Calculations with HSE06 in the unnamed code are used, one candidate at a time, to find which of 13 crystals of three elements has a formation energy of −2.394 eV/atom to within 0.100 eV/atom. Earlier calculations give the mean nearest-neighbour distance of each candidate, as listed below.

```
candidate,mean nearest-neighbour distance (Å)
HfW2N (Cmmm),2.143
MnNiF6 (R-3),1.828
GaPd5P (P4/mmm),2.501
InCu2Au (P4/mmm),2.755
Sr2NF (Fd-3m),2.618
Rh2WMo (P4/mmm),2.718
HgCdSe2 (Cm),2.664
ScTaO4 (Cmc2_1),1.950
Sc6TeO12 (R-3),1.991
LaSbO3 (R3m),2.036
Sr2Ti2O5 (P4/mmm),2.119
Ti3C2N (I4/mmm),2.125
CdPbS2 (P4/mmm),2.863
```

Earlier results for crystals of three elements show that those with a larger mean nearest-neighbour distance mostly have a higher formation energy. This guides the choice among the candidates. Starting with GaPd5P, the calculation gives −0.758 eV/atom. With the value too high, Sc6TeO12 follows, having a smaller mean nearest-neighbour distance of 1.991 Å. It gives −3.219 eV/atom. Linear estimation from the last two results gives a mean nearest-neighbour distance of about 2.162 Å. Of the remaining crystals, HfW2N, at 2.143 Å, lies nearest, and it yields −0.276 eV/atom. From a straight line through the last two points, a mean nearest-neighbour distance of about 2.034 Å should meet the target. The nearest candidate left is LaSbO3, at 2.036 Å, giving −2.412 eV/atom. Since the result is close enough to the target of −2.394 eV/atom, this is the crystal sought, found after four runs.